The aim is to find the share of V replaced by Nb at which V3As (Pm-3n) has a mean nearest-neighbour distance of 2.5069 Å, to within 0.0100 Å. I use PET-OMAD-S in UPET. Runs are available at 0, 33.3, 50, 83.3 and 100 % and at no other settings.

At 33.3 %, the result is 2.4713 Å. The value is below the target. To find the direction, I run a second point at 83.3 %, which gives 2.5785 Å. The linear estimate from the last two runs is about 50 %. I run the closest setting, 50 %, and get 2.5131 Å. It matches the target of 2.5069 Å within the tolerance. Search complete.

I summarise all of these runs in the following table, in the order made.

| share replaced (%) | mean nearest-neighbour distance (Å) |
|---|---|
| 33.3 | 2.4713 |
| 83.3 | 2.5785 |
| 50 | 2.5131 |